## Screening crystals that contain arsenic by band gap

Among 8 crystals that contain arsenic I want to find one with a band gap of 1.747 eV, within 0.060 eV. The band gap is computed with PBE in Quantum ESPRESSO for one candidate after another. Before these calculations, the structures had been relaxed with another method, namely PBEsol.

Each candidate comes with a known mean atomic mass, given in this table.

```
candidate    structure  mean atomic mass (u)
MnNiAs            Pmm2                 62.85
GaAlAs2         Pmc2_1                 61.64
Ga2In2As3P          Pm                 78.10
Al2AsP              Cm                 39.96
Ga3AsP2             Cc                 57.67
NiAs         NiAs type                 66.81
Zn2AsI           P-6m2                 83.15
GaIn4Sb3As2         Cm                104.41
```

Among crystals that contain arsenic, a higher mean atomic mass has mostly gone with a smaller band gap in earlier results, so I let that steer the search.

For Zn2AsI, the first candidate, I find 0.000 eV. That is too low, so I turn to a crystal with a lower mean atomic mass: Al2AsP, at 39.96 u. It gives 1.742 eV. The result lies within the tolerance of the target, which makes this the crystal I wanted.